Using VASP with PBEsol, candidates from 12 crystals of space group I-42m that contain phosphorus are calculated one by one until one has a longitudinal speed of sound of 4.67 km/s within 0.10 km/s. Earlier calculations give the mean nearest-neighbour distance of each candidate:

```
candidate  mean nearest-neighbour distance (Å)
Li3PO4                                   1.706
In4SbP3                                  2.581
Al3InP4                                  2.387
InB3P4                                   2.047
AlGa2InP4                                2.383
Al4As3P                                  2.410
Al4Sb2AsP                                2.481
LiAg2PS4                                 2.224
Al4SbAs2P                                2.435
In4SbAs2P                                2.609
In2CdSnP4                                2.530
In4BiP3                                  2.593
```

Among crystals of space group I-42m that contain phosphorus, earlier results show that a larger mean nearest-neighbour distance mostly goes with a lower longitudinal speed of sound, and the choice follows this. The first candidate is In4SbAs2P, and its longitudinal speed of sound comes out as 4.03 km/s. That is too low, so a crystal with a smaller mean nearest-neighbour distance is next: Al4Sb2AsP, whose mean nearest-neighbour distance is 2.481 Å. It gives 5.41 km/s. Linear estimate: a mean nearest-neighbour distance near 2.550 Å. The closest remaining candidate is In2CdSnP4 at 2.530 Å, which yields 4.73 km/s. This crystal is the one sought, matching 4.67 km/s. The search ends after three runs.